## Matching a wanted change in volume per atom within antimony-doped crystals

Search over 11 antimony-doped crystals for a change in volume per atom of 1.55 %, within 0.10 %. One r2SCAN calculation per candidate, run in GPAW.

Each candidate's distance to the site's neighbours is already known from earlier calculations, as listed below.

\begin{tabular}{lrrr}
\hline
candidate & crystal structure & defect & mean distance to neighbours (Å) \\
\hline
Au2Pb & cubic Laves & Sb-doped, cell of 24 atoms & 3.3658 \\
Si3Ge3N8 & P-6 & Sb-doped, cell of 28 atoms & 2.0249 \\
ZnAlAsSe & R3m & Sb-doped, cell of 28 atoms & 2.5732 \\
SiGe3 & P3m1 & Sb-doped, cell of 36 atoms & 2.6111 \\
Si5SnC6 & Cm & Sb-doped, cell of 24 atoms & 2.0750 \\
Cr3Si & Pm-3n & Sb-doped, cell of 32 atoms & 2.6135 \\
Hf2Sn2TeS7 & Cm & Sb-doped, cell of 24 atoms & 2.6170 \\
Ge & P6\_3/mmc & Sb-doped, cell of 32 atoms & 2.6376 \\
Mg4Si2GeSnN8 & P1 & Sb-doped, cell of 32 atoms & 2.0735 \\
C & diamond & Sb-doped, cell of 32 atoms & 1.9180 \\
Nb3Ge & Pm-3n & Sb-doped, cell of 32 atoms & 2.9398 \\
\hline
\end{tabular}

In earlier results for antimony-doped crystals, distance to the site's neighbours and change in volume per atom mostly move in opposite directions: a larger distance to the site's neighbours goes with a smaller change in volume per atom. The next candidate is chosen on that basis. First candidate: Sb-doped Hf2Sn2TeS7, change in volume per atom 0.60 %. To bring the value up, Sb-doped ZnAlAsSe is chosen for its smaller distance to the site's neighbours (2.5732 Å). Result: 1.61 %. This crystal matches the target within the tolerance, which ends the search after two runs.